# The minimum direct gap of WMoSeS3 (R3m) as a function of biaxial strain in the (0001) plane

Using rev-vdW-DF2 in VASP, we looked for the biaxial strain in the (0001) plane at which the minimum direct gap of WMoSeS3 (R3m) comes to 1.501 eV, allowing a deviation of 0.030 eV. The available runs are restricted to -3, -1.5, 0 and +1.5 %, and intermediate settings were not computed.

We started at +1.5 %, which gives 0.929 eV. With the first run at an extreme setting giving too low a value, there was only one way to go, and 0 % was run next, giving 1.100 eV.

A linear estimate from the last two runs points to about -3.5 %. We used -3 %, as near to this as possible, and found 1.503 eV. The result falls within the tolerance, so no further runs are needed. In total the search took three runs.